Target: a volume per atom of 11.82 Å³ for TaAsO4 (Cmmm), within 0.01 Å³. Setting: pressure. Method: PBEsol in VASP 6.6.1. For this, the options are 0, 1.5, 3 and 4.5 GPa, with nothing outside that list.

At 0 GPa, the first result is 12.02 Å³.

The current value is too high. It is known that pressure lowers the volume per atom, so 3 GPa is the sensible next setting. It gives 11.81 Å³. This result is within tolerance, and the search is done.